This section determines which pressure brings the density of SrHfBi2Sb4 (P4/mmm) to 9.48 g/cm³ within 0.03 g/cm³, using PBEsol in VASP 6.6.1. Calculations are available only at 0, 1, 2, 3 and 4 GPa.

A first calculation at 0 GPa yields 8.95 g/cm³. It is known that pressure raises the density. Given a result that is too low, the search continued with 2 GPa, which gave 9.23 g/cm³.

A linear estimate from the last two runs places the target near 3.8 GPa. The closest setting that can be used is 4 GPa, and it yields 9.47 g/cm³. The result is close enough to 9.48 g/cm³ to lie within the tolerance, so the search stops here.